### Selecting from crystals of space group P3m1 by longitudinal speed of sound

Sought is the one among 11 crystals of space group P3m1 whose longitudinal speed of sound equals 3.1 km/s within 0.1 km/s. Each candidate is calculated in turn with PBE using the unnamed plane-wave code. Below, each candidate appears with its known mean atomic mass.

| candidate | mean atomic mass (u) |
|---|---|
| Al2InSbP2 | 59 |
| Mg4Si3SnN8 | 26 |
| In2AsP | 84 |
| GaIn2Sb2As | 103 |
| GaIn2As2P | 80 |
| In2BSb2P | 86 |
| LiInTeSe | 82 |
| Mg6TeSe4S | 52 |
| Zn3Te2Se | 88 |
| ZnBeTeSe | 70 |
| MgHgTeSe | 108 |

In earlier results for crystals of space group P3m1, those with a higher mean atomic mass were mostly the ones with a lower longitudinal speed of sound. This is used to pick the next candidate.

For GaIn2As2P, the first candidate, the result is 4.3 km/s. The next candidate, MgHgTeSe, has a higher mean atomic mass (108 u), as the last result was too high. It gives 3.1 km/s. This is the crystal that was looked for, and the search ends here.